Picking one of the films with (110) faces that contain nickel by its maximum atomic spin moment

Task: among 16 films with (110) faces that contain nickel, locate one whose maximum atomic spin moment lies within 0.1 μB of 0.8 μB. Each candidate gets its own PBE calculation in GPAW.

The table lists the density of states near the Fermi level of every candidate, taken from earlier calculations.

```
candidate       crystal structure                    film  DOS within 0.2 eV of the Fermi level (states/eV per atom)
Fe4Ni3(110)                  C2/m                   3.9 Å                                                        1.1
MnNi2Si(110)              Heusler                   4.0 Å                                                        0.6
FeNi2Pt(110)                 Pmmm                   6.4 Å                                                        1.0
AlCoNi(110)          half-Heusler                   3.9 Å                                                        1.3
CoNiSi2(110)                 Pmm2                   6.6 Å                                                        0.6
MnNi(110)               CsCl type                   8.3 Å                                                        0.6
CoNiPt2(110)                 Pmmm                   4.4 Å                                                        1.5
Ni2AuIr(110)                 Pmmm                   6.5 Å                                                        1.5
CoNiCu(110)                  I4mm                   5.3 Å                                                        1.2
CoNiSi(110)          half-Heusler                   3.8 Å                                                        1.5
Co3NiB2(110)                 Fmm2                   3.6 Å                                                        1.1
MnFeNi2(110)                 Pmmm                   6.3 Å                                                        0.9
MnNi2(110)                      –  8 Å, Ni at the surface                                                        1.2
Ni(110)                       fcc                   8.7 Å                                                        1.9
MnNi2Ge(110)              Heusler                   8.2 Å                                                        0.7
Fe2CoNiB2(110)               Fmm2                   7.2 Å                                                        0.8
```

Among films with (110) faces that contain nickel, a higher density of states near the Fermi level mostly goes with a smaller maximum atomic spin moment, according to earlier results. The search uses this to pick candidates.

1. MnNi2(110) goes first, with a maximum atomic spin moment of 3.8 μB.
2. Too high. We pick Ni(110) with a higher density of states near the Fermi level of 1.9 states/eV per atom and obtain 0.8 μB.

The result meets the target of 0.8 μB, so this crystal is the answer.